## Finding the strain along [001] under uniaxial stress at which SiGe (zinc blende) has a desired volume per atom

To establish the strain along [001] under uniaxial stress at which the volume per atom of SiGe (zinc blende) equaled 21.62 Å³ to within 0.02 Å³, a series of MS2 calculations was run in GPAW. Only the settings 0, +1.2, +2.4 and +3.6 % were available for the calculations.

A first calculation was performed at 0 % and yielded 21.39 Å³. The value obtained so far was too low. Since stretching a crystal usually gives it more volume, the search moved to +1.2 %, which gave 21.51 Å³.

A linear estimate based on the last two runs gave about +2.3 %, and the next calculation was made at the nearest setting, +2.4 %. It gave 21.63 Å³. The search concluded at +2.4 %, where the result of 21.63 Å³ met the target, after three runs.